A crystal with the wanted Fermi velocity among crystals that contain gallium

Using the unnamed code with r2SCAN, candidates among 12 crystals that contain gallium are calculated one by one until one has a Fermi velocity of 4.85 ×10⁵ m/s, within 0.20 ×10⁵ m/s. All calculations start from structures relaxed with PBEsol. Known mean atomic masses of the candidates:

```
candidate	structure	mean atomic mass (u)
MnGaCo2	Heusler	60.6
TiGa	CsCl type	58.8
GaSbAsN	Pmm2	70.1
GaCuO2	P3m1	41.3
MnGaNi2	I4/mmm	60.5
Ga3Au	Amm2	101.5
ZrAlGa2	Heusler	64.4
GaInAsN	Pmm2	68.4
BaZnGaPt	R3m	116.9
CaZnGaPt	R3m	92.6
GaCuO2	R3m	41.3
SrZnGaPt	R3m	104.5
```

Guide for the choice: in earlier results for crystals that contain gallium, mean atomic mass and Fermi velocity mostly rise together. Run 1 is Ga3Au. Result: 11.14 ×10⁵ m/s. The result is above target. Next comes GaCuO2 (P3m1), whose mean atomic mass is lower at 41.3 u, and it gives 1.54 ×10⁵ m/s. Drawing a straight line through the two latest points gives a mean atomic mass of roughly 62.1 u. MnGaCo2, with 60.6 u, is nearest and yields 2.30 ×10⁵ m/s. To bring the value up, CaZnGaPt is chosen (mean atomic mass 92.6 u, higher). Result: 6.23 ×10⁵ m/s. To bring the value down, GaSbAsN is chosen (mean atomic mass 70.1 u, lower). Result: 5.83 ×10⁵ m/s. Since the value is too high, a crystal with a lower mean atomic mass is chosen next. This is ZrAlGa2, with 64.4 u, and it gives 4.98 ×10⁵ m/s. It meets the target of 4.85 ×10⁵ m/s. This is the crystal sought.